Among 12 crystals of space group C2 that contain sulfur, we look for one with a formation energy of -0.897 eV/atom within 0.020 eV/atom, calculating candidates one at a time with PBEsol in GPAW 26.7.0. Known values of mean atomic mass for the candidates are given below.

```
candidate,mean atomic mass (u)
SiGeSn2Se4S4,65.2
Ga2Cu2SeS3,55.2
MgZn4CdS6,49.2
Zn4Te2SeS,78.5
Zn6TeSe3S2,68.4
AlGa3Ag4S8,57.8
Al2Ag2SeS3,55.6
Zn6Te4SeS,84.5
GaIn3Cd2S8,64.0
Ga2Cd2BiSbS8,68.0
Ge2Se3S,69.0
Cs2AlGaS4,61.3
```

Previous results for crystals of space group C2 that contain sulfur link a higher mean atomic mass mostly to a higher formation energy, and the choice is based on this.

For the first candidate, Ge2Se3S, the formation energy is -0.256 eV/atom. Too high. The next candidate has a lower mean atomic mass: MgZn4CdS6, at 49.2 u, gives -0.888 eV/atom. After two runs, MgZn4CdS6 meets the target with -0.888 eV/atom.